To identify which of 12 crystals that contain niobium reaches a maximum zone-centre phonon frequency without LO shift of 281.0 cm⁻¹ within 20.0 cm⁻¹, the maximum zone-centre phonon frequency without LO shift is calculated candidate by candidate with MACE-MPA-0 as implemented in MACE 0.3.16. The following table lists the candidates together with their mean nearest-neighbour distance, taken from earlier calculations.

\begin{tabular}{lr}
\hline
candidate & mean nearest-neighbour distance (Å) \\
\hline
LuNb2AlO8 (Cm) & 1.9324 \\
Ta3Nb4VC4 (P3m1) & 2.1727 \\
BaNb2PbO6 (Fm-3m) & 2.2415 \\
NbGeO4 (P2/c) & 1.9425 \\
Nb15Al (Pm-3m) & 2.8552 \\
NbW2MoC4 (Cmm2) & 2.1992 \\
TaNbCo4 (R-3m) & 2.5185 \\
Ba3Nb2SnO9 (P-3m1) & 2.2097 \\
ZrHf2Nb2N5 (R-3m) & 2.2366 \\
TaNb4N5 (Amm2) & 2.2260 \\
K2NbSbO6 (P4/mmm) & 2.1808 \\
Ta3Nb3Zn4 (Amm2) & 2.5624 \\
\hline
\end{tabular}

Among crystals that contain niobium, a larger mean nearest-neighbour distance has been found in earlier results to go mostly with a lower maximum zone-centre phonon frequency without LO shift, and the selection was guided accordingly.

A value of 569.4 cm⁻¹ is found for the first candidate, TaNb4N5.

The value is too high, and Ta3Nb3Zn4, having a larger mean nearest-neighbour distance of 2.5624 Å, is therefore examined. It gives 270.5 cm⁻¹.

This crystal is therefore the one that was sought, and the search was concluded after two runs.